For Al2PN (P3m1), the thickness of a film with (11-20) faces is to be found at which the surface energy equals 0.22 J/m² within 0.02 J/m². Runs are made with PET-OMat-S in UPET. Only the settings 5.2, 7, 8.7 and 10.5 Å can be used for runs.

The initial run is carried out at 5.2 Å and gives 0.68 J/m². At the outermost setting used in the first run, the value came out too high, which leaves only the settings on one side. Of these, 7 Å is taken next and gives 0.38 J/m².

The direction is correct, but a larger step is needed. At 10.5 Å, a value of 0.22 J/m² is found. The target of 0.22 J/m² is thus reached within the tolerance, and the search ends here.